We want the pressure at which ZnGa4CdO8 (F-43m) has a density of 6.9 g/cm³, within 0.1 g/cm³. To find it, runs are made with PBEsol in VASP 6.6.1. A run may be requested at 0, 5, 10 and 20 GPa, but not at any other setting.

A first calculation at 0 GPa yields 6.3 g/cm³.

As things stand the result is too low. We know that pressure raises the density, and this points towards 5 GPa. That setting gives 6.5 g/cm³.

Moving in the same direction, since the last step did not go far enough, we try 10 GPa and obtain 6.6 g/cm³.

Drawing a straight line through the last two results, we expect the target at about 25.0 GPa. The nearest setting we can use is 20 GPa. It gives 6.9 g/cm³.

That is close enough to the target to count, and the search ends here.